## Setting the pressure to reach a wanted volume per atom for In5AsP4 (I-4)

We want the pressure that brings the volume per atom of In5AsP4 (I-4) to 26.105 Å³, with a tolerance of 0.100 Å³. To find it, we run calculations with GFN1-xTB in tblite 0.8.0 at several settings. Keep in mind that results can be obtained for 0, 2, 4 and 6 GPa only, so those are the settings we can check.

As a starting point we take 0 GPa, which gives 26.857 Å³.

So far the result is too high. Here it helps that pressure lowers the volume per atom. Following that, we move to 4 GPa, which gives 25.453 Å³.

A straight line through the last two runs reaches the target at about 2.1 GPa. The nearest available setting is 2 GPa, and it gives 26.100 Å³.

That is within the tolerance of the target, so no further runs are needed.

To keep track of the steps, the following table gives each run in turn, starting with the first.

| pressure (GPa) | volume per atom (Å³) |
|---|---|
| 0 | 26.857 |
| 4 | 25.453 |
| 2 | 26.100 |